Density of states near the Fermi level of TaNiSi (half-Heusler) as a function of thickness of a film with (110) faces

At what thickness of a film with (110) faces does the density of states near the Fermi level of TaNiSi (half-Heusler) come to 0.594 states/eV per atom, within 0.050 states/eV per atom? Calculations with PBE in CP2K answer this. The calculations use structures relaxed earlier with PBEsol. Values exist only at 4, 6, 7.9 and 9.9 Å, with no intermediate settings.

Initially, at 9.9 Å, the value is 0.378 states/eV per atom.

Since the result at the extreme setting was already too low, the search continues on the one remaining side with 6 Å, which gives 0.625 states/eV per atom. The result matches the target of 0.594 states/eV per atom within the tolerance, so the search ends after two runs.